Using MEAM in LAMMPS 22 Jul 2025, I looked for the biaxial strain in the (111) plane that brings the strain normal to the plane of AlN (rock salt) to −0.4 %, to within 0.1 %. Keep in mind that we can run it at -1.6, -0.8, +0.8 and +1.6 %, and at no other setting.

The first setting tried was +0.8 %, and it gave −0.2 %.

Up to now the value is too high. It is known that a crystal that is stretched in a plane usually gets thinner across it. Following that, the search moves on to +1.6 %, where the result is −0.5 %.

That meets the target within the tolerance, so there was no need to go further. In all, the search used two runs.